# ZnS (P6_3mc): biaxial strain in the (0001) plane required for a given volume per atom

The question was at which biaxial strain in the (0001) plane the volume per atom of ZnS (P6_3mc) would be 19.36 Å³, with a tolerance of 0.02 Å³. It was answered by runs with PBEsol in VASP 6.6.1. The available settings were limited to 0, +0.5, +1 and +1.5 %, and no runs were made at other values.

At +1.5 %, the starting point, the result was 19.62 Å³. The value so far was too high. Since stretching a crystal usually gives it more volume, the next run used +1 %, which gave 19.49 Å³. A straight line through the last two runs reached the target at about +0.50 %. The nearest available setting, +0.5 %, gave 19.36 Å³. With this value inside the tolerance, the search was complete after three runs.